### Finding the strain along [11-20] under uniaxial stress that gives InSe (P6_3/mmc) the band gap we want

To find the strain along [11-20] under uniaxial stress at which the band gap of InSe (P6_3/mmc) comes to 1.193 eV (within 0.008 eV), I did a series of RS-DDH calculations with the unnamed code. For the geometries, I used structures relaxed with r2SCAN+D3(BJ). Keep in mind that the calculations can only be done at -1, -0.5, 0, +0.5 and +1 %.

The run at 0 % came first, with 1.272 eV. Too high, but with only one run I couldn't tell which way to move. A second run at -0.5 % gave 1.307 eV. A linear estimate from the last two runs gives about +1.13 %. Running at +1 %, the nearest setting available, gave 1.195 eV. With that, the target of 1.193 eV is met within the tolerance, and the search is done.

In case it helps, the table below has each of these runs, in the order they were made.

| strain (%) | band gap (eV) |
|---|---|
| 0 | 1.272 |
| -0.5 | 1.307 |
| 1 | 1.195 |